Target: a bulk modulus of 75 GPa ± 3 GPa. Candidates: 11 crystals that contain strontium. Method: PET-OMat-S, UPET, one candidate per run. The table below lists the volume per atom of each candidate, taken from earlier calculations.

| candidate | structure | volume per atom (Å³) |
|---|---|---|
| BaSrGe | half-Heusler | 41.0 |
| Sr2PH | P3m1 | 29.9 |
| Na3SrYSe4 | P-43m | 32.9 |
| SrCo2O3 | Cmmm | 13.7 |
| SrAl2 | cubic Laves | 23.7 |
| SrZrPd2Bi2 | R3m | 26.3 |
| SrCoGe2O6 | C2/c | 13.1 |
| Sr2ZnAsP | Cmc2_1 | 26.7 |
| SrMnFeSbO6 | R3 | 12.2 |
| SrMnF6 | Fm-3m | 19.3 |
| SrSi2Sn2 | P-3m1 | 27.1 |

The choice is guided by earlier results for crystals that contain strontium: in most of them, a larger volume per atom is accompanied by a lower bulk modulus. The first candidate is SrMnFeSbO6, and its bulk modulus comes out at 116 GPa. Above target. Next: SrAl2, larger volume per atom (23.7 Å³). Result: 48 GPa. Joining the two latest results by a straight line places the target near a volume per atom of 19.1 Å³. SrMnF6, with 19.3 Å³, is the nearest remaining candidate and yields 50 GPa. The result falls short of the target. The next candidate therefore has a smaller volume per atom: SrCoGe2O6 (13.1 Å³), which gives 93 GPa. A straight line through the last two results puts the target at a volume per atom of about 15.7 Å³. Of the remaining candidates, SrCo2O3 (13.7 Å³) comes nearest, and it gives 75 GPa. That identifies the crystal in question, and the search stops here.